The task is to find the biaxial strain in the (0001) plane that brings the band gap of Mg2HfGeO6 (R3) to 3.358 eV, within 0.020 eV. Each run is a calculation with PBE in VASP. Only the settings 0, +0.75, +1.5 and +2.25 % are available for the calculations.

At 0 %, the calculation gives 3.765 eV.
The first setting lies at the end of the range. Its value is too high. So the search continues on the one side that is left, with +0.75 %. This gives 3.663 eV.
That step was in the right direction, but too short. The next run is at +2.25 %. It yields 3.368 eV.
The result agrees with the target 3.358 eV within the tolerance. We stop after three runs.